Which of 12 crystals of space group P4/nmm has a volume per atom of 19.25 Å³, within 0.40 Å³? To answer this, the volume per atom is calculated for one candidate at a time with SevenNet-l3i5+D3(BJ) in SevenNet.

Known values of the mean atomic mass for all candidates appear in the table below.

```
candidate    mean atomic mass (u)
YIO                          77.3
BiBrO                       101.6
Na2InH4IO4                   29.6
BaTiSnPbO6                   60.7
CaHBr                        40.3
LaClO                        63.5
Na2InH4ClO4                  22.0
LiHO                          8.0
Na2InH4BrO4                  25.7
BaClF                        63.9
BaCdAsF                      85.9
RbKO                         46.9
```

Earlier results for crystals of space group P4/nmm show that those with a higher mean atomic mass mostly have a larger volume per atom, and this guides the choice. The search starts with YIO, whose volume per atom is found to be 23.38 Å³. The value is above the target. Moving to a lower mean atomic mass, the search turns to BaTiSnPbO6 (60.7 u), which gives 13.35 Å³. A straight line through the last two results places the target at a mean atomic mass of about 70.5 u. Of the remaining candidates, BaClF comes closest (63.9 u), and it gives 23.57 Å³. Since the result exceeds the target, the next candidate is LaClO, with a lower mean atomic mass of 63.5 u. Its result is 19.24 Å³. With this value inside the tolerance, the search is complete after four runs.